## Finding the biaxial strain in the (110) plane that gives TiSiC2 (P-4m2) the wanted minimum direct gap

At what biaxial strain in the (110) plane does TiSiC2 (P-4m2) reach a minimum direct gap of 0.293 eV, within 0.007 eV? To find out, I run calculations with LDA (VWN) in FLEUR. Structural relaxation was done beforehand with PBEsol. For reference, the settings that can be run are -2.4, -1.6, -0.8 and 0 %. Values in between cannot be computed directly.

I start at -1.6 %, which gives 0.386 eV. Too high so far. Since a single run gives no direction, a second one follows at -2.4 %, with 0.431 eV. The straight line through the two latest points crosses the target at roughly +0.05 %. At 0 %, the nearest setting, the value is 0.296 eV. This lies within the tolerance of the target, so the search ends here.